In this example we search among 13 crystals that contain indium. The goal is a band gap of 0.18 eV, within 0.04 eV. We run TPSS calculations in VASP, one candidate after another.

Each candidate has a known mean atomic mass. The following table lists them.

| candidate | mean atomic mass (u) |
|---|---|
| InAlN2 (R3m) | 42.45 |
| AlIn2Sb2As (F222) | 95.84 |
| Al3In (Cu3Au type) | 48.94 |
| AlInSbP (P-4m2) | 73.63 |
| InN (WC type) | 64.41 |
| AlGaIn4Sb6 (Cm) | 107.21 |
| AlIn2As2P (Cm) | 72.91 |
| Al2InBN4 (P3m1) | 29.45 |
| InBN2 (R3m) | 38.41 |
| InBN2 (P3m1) | 38.41 |
| Sc2GaInSe6 (P-6m2) | 74.83 |
| GaInO3 (C2/m) | 46.51 |
| Al2GaInSb4 (Amm2) | 90.69 |

Here is a useful pattern from earlier results. Among crystals that contain indium, the band gap is mostly smaller when the mean atomic mass is higher. This guides the search.

First we calculate AlIn2Sb2As. The result is 0.00 eV. This falls short of the target. Next we look for a lower mean atomic mass. We take Al2GaInSb4, whose mean atomic mass is 90.69 u. It yields 0.19 eV. This crystal fits. The search is over.